Goal: find among 11 crystals of space group Pm that contain sulfur one with a formation energy of -0.3744 eV/atom within 0.0300 eV/atom. Candidates are calculated one after another using PET-MAD-S 1.6+D3(BJ) in UPET. The mean atomic mass is already known for every candidate:

\begin{tabular}{lr}
\hline
candidate & mean atomic mass (u) \\
\hline
ZnPb3SeS3 & 108 \\
Mg4Se3S & 46 \\
Bi2Sb2Se3S3 & 99 \\
Cd4TeSeS2 & 90 \\
Mo4Te2Se3S3 & 81 \\
As4Se3SI4 & 90 \\
Sn4SeS7 & 65 \\
In4TeS3 & 85 \\
Mo4TeSe2S5 & 69 \\
Sb4Se3S3 & 82 \\
MgZn2CdS4 & 49 \\
\hline
\end{tabular}

For crystals of space group Pm that contain sulfur, earlier results link mean atomic mass and formation energy. A higher mean atomic mass mostly means a higher formation energy. The next candidate is chosen on that basis.

1. Sn4SeS7 is calculated first. It gives -0.5792 eV/atom.
2. Too low. So the next pick has a higher mean atomic mass. Mo4Te2Se3S3, with 81 u, gives -0.7329 eV/atom.
3. Unexpected: Mo4Te2Se3S3 ends up further from the target. The mean atomic mass is not the whole story. The search continues. To raise the result, a crystal with a higher mean atomic mass is taken: Bi2Sb2Se3S3 (99 u). Its result is -0.3847 eV/atom.

This crystal fits. The search is complete after three runs.